## Finding the biaxial strain in the (0001) plane that gives MgZnO2 (P3m1) a wanted strain normal to the plane

At which biaxial strain in the (0001) plane does the strain normal to the plane of MgZnO2 (P3m1) reach -2.0 %, within 0.2 %? We answer this with LDA calculations in CP2K. Keep in mind that runs can be done at -1.5, -0.75, +0.75 and +1.5 % and nowhere in between.

At +0.75 %, the first result is -0.9 %. The current value is too high. Since a crystal that is stretched in a plane usually gets thinner across it, we choose +1.5 %, and the result is -2.1 %. The result is within the tolerance, so no more runs are needed. The search took two runs. For exactly -2.0 %, interpolation between the runs gives about +1.438 %.